At what biaxial strain in the (010) plane does the in-plane stress of WMo2Si6 (C222) come to -8.2 GPa, within 0.8 GPa? Calculations with PBE in CP2K will settle this. It is worth stating the constraint explicitly: the only settings available for runs are -1.5, -0.75, +0.75 and +1.5 %.

We begin at +1.5 % and obtain 7.1 GPa.
The value so far is too high. Since more stretching needs more tensile stress, the next setting should lie on the side this indicates, and so we take -0.75 %, which gives -3.9 GPa.
A linear estimate from the last two runs puts the target at roughly -1.63 %. The nearest setting is -1.5 %, which gives -8.0 GPa.
That meets the tolerance, and we can stop after three runs.

Set out in sequence, the runs just described are as follows.

```
strain (%),in-plane stress (GPa)
1.5,7.1
-0.75,-3.9
-1.5,-8.0
```